Which of 11 crystals of space group P2/m has a Young's modulus of 153.25 GPa, within 10.00 GPa? We calculate the Young's modulus with PET-MAD-S 1.6 in UPET, one candidate at a time. From earlier calculations, each candidate has the following volume per atom:

```json
[
  {"candidate": "NbVMo2O8", "volume per atom (Å³)": 10.82},
  {"candidate": "Ti8CN3", "volume per atom (Å³)": 12.49},
  {"candidate": "ZrTi2N3", "volume per atom (Å³)": 10.49},
  {"candidate": "Na2LiSb3S6", "volume per atom (Å³)": 20.85},
  {"candidate": "Sc2InBN4", "volume per atom (Å³)": 12.86},
  {"candidate": "Co2NiPbO4", "volume per atom (Å³)": 10.84},
  {"candidate": "YSc2Al3N6", "volume per atom (Å³)": 10.92},
  {"candidate": "BaSrSi4", "volume per atom (Å³)": 24.51},
  {"candidate": "ZrHfRu2N4", "volume per atom (Å³)": 10.57},
  {"candidate": "Al5Cu", "volume per atom (Å³)": 15.00},
  {"candidate": "Sc3AlInN5", "volume per atom (Å³)": 10.96}
]
```

Earlier results on crystals of space group P2/m point to a trend: where the volume per atom is larger, the Young's modulus is mostly lower. This trend guides the choice.

We begin the search with Na2LiSb3S6 and obtain 84.23 GPa.

Too low. A smaller volume per atom should help, so we try Al5Cu (15.00 Å³) and get 115.90 GPa.

We need a higher value, so we choose Sc2InBN4, with a smaller volume per atom of 12.86 Å³. Its result is 149.23 GPa.

This crystal meets the requirement, and we end the search.